Screening crystals of space group P6_3mc by effective hole mass

We searched 14 crystals of space group P6_3mc for one with an effective hole mass of 0.54 mₑ, within 0.04 mₑ, computing the effective hole mass of each candidate in turn with r2SCAN in VASP 6.6.1. Earlier calculations give the band gap of each candidate, listed below.

<table>
<tr><th>candidate</th><th>band gap (eV)</th></tr>
<tr><td>SrPbO3</td><td>1.821</td></tr>
<tr><td>KSnP</td><td>1.195</td></tr>
<tr><td>AlGa2N3</td><td>2.967</td></tr>
<tr><td>Cd4HgSe5</td><td>0.532</td></tr>
<tr><td>CdPbSeS</td><td>1.417</td></tr>
<tr><td>CsSnP</td><td>0.825</td></tr>
<tr><td>Si2SnC3</td><td>1.358</td></tr>
<tr><td>AlGaInN3</td><td>1.320</td></tr>
<tr><td>KGeSb</td><td>0.496</td></tr>
<tr><td>Li6ZnS4</td><td>3.512</td></tr>
<tr><td>KSnAs</td><td>0.676</td></tr>
<tr><td>LaTeF</td><td>1.860</td></tr>
<tr><td>K6ZnSe4</td><td>2.112</td></tr>
<tr><td>KSnSb</td><td>0.526</td></tr>
</table>

Among crystals of space group P6_3mc, a larger band gap has mostly gone with a larger effective hole mass in earlier results, and this guides which candidate to try.

1. Starting with K6ZnSe4, we obtain 1.17 mₑ.
2. Since the result is too high, we chose CsSnP, whose band gap is smaller at 0.825 eV, and obtained 0.49 mₑ.
3. As this falls short of the target, we moved to AlGaInN3, a crystal with a larger band gap (1.320 eV), which gives 0.53 mₑ.

This lies within the tolerance around the target of 0.54 mₑ, so this crystal is the one sought, found after three runs.